At what thickness of a film with (11-20) faces does the electron affinity of MgZnO2 (P3m1) reach 3.583 eV, within 0.010 eV? We answer this with PBEsol calculations in Quantum ESPRESSO 7.5. We can carry out calculations at 4.9, 6.5, 8.2 and 9.8 Å, and at no other settings.

Starting at 8.2 Å, we obtain 3.636 eV. The value lies above the target, so a second point at 6.5 Å was calculated to fix the direction. It gives 3.577 eV. That is within the tolerance of the target, so the search stops here.